Task: among 10 crystals that contain zinc, find one with a formation energy of −0.84 eV/atom to within 0.04 eV/atom. Candidates are calculated one after another with SevenNet-l3i5 in SevenNet.

Each candidate's volume per atom is known from previous calculations and listed below.

```
candidate            volume per atom (Å³)
MgZnCd4O6 (Cm)                       15.3
ZnHgPb6Te8 (P2/m)                    34.5
Mg2ZnHgO4 (P4mm)                     11.8
ZnCuO2 (R3m)                         12.2
Zn7HgSe7S (Pm)                       24.1
MgZn2CdTe4 (Cm)                      32.5
MgZn4Se5 (R3m)                       24.3
Mg5ZnSi2O10 (C2/m)                   10.8
ZnCd5SeS5 (P2)                       25.7
Zn2Cd2Te2SeS (Amm2)                  28.6
```

Earlier results for crystals that contain zinc show that those with a larger volume per atom mostly have a higher formation energy, which helps pick the next candidate.

We started with Zn2Cd2Te2SeS. Its formation energy comes out at −0.55 eV/atom.

Too high, so we chose MgZn4Se5, with a smaller volume per atom of 24.3 Å³. It gives −0.82 eV/atom.

That matches −0.84 eV/atom within the tolerance, so this is our crystal.